For NaSbO3 (Cmcm), the aim is a volume per atom of 11.987 Å³ within 0.010 Å³. The strain along [010] under uniaxial stress is varied, and each setting is calculated with SevenNet-l3i5 in SevenNet 0.13.0. The available settings for this search are -2, -1, 0, +1 and +2 %, so the answer has to be taken from these alone.

We begin at -2 %, which yields 11.776 Å³.
Because stretching a crystal usually gives it more volume, a result that is too low tells us which side of the range to try next. We therefore choose 0 % and obtain 11.919 Å³.
Based on a linear estimate through the last two runs, the target should lie at about +1.0 %. At +1 %, the nearest available setting, the result is 11.989 Å³.
The result is close enough to the target of 11.987 Å³, and the search stops after three runs.

The runs are gathered below in the order they were performed.

```
strain (%)  volume per atom (Å³)
-2                        11.776
0                         11.919
1                         11.989
```